The shear strain between [110] and [001] is sought at which the band gap of CdTe (zinc blende) reaches 0.98 eV, within 0.01 eV. This is answered by calculations with MS2 in GPAW 26.7.0. For the structures, an earlier relaxation with PBEsol was used. Calculations can be carried out at 0, +1.5, +3 and +4.5 %, and at no other settings.

The first run is made at +3 %. It gives 0.94 eV. Too low a value is obtained. One run does not show the direction. A second run is therefore made at 0 %, with 1.02 eV. The target is placed at about +1.5 % by a straight line through the last two runs. The run at +1.5 %, the nearest setting, gives 0.98 eV. The tolerance is met, so no further runs are needed.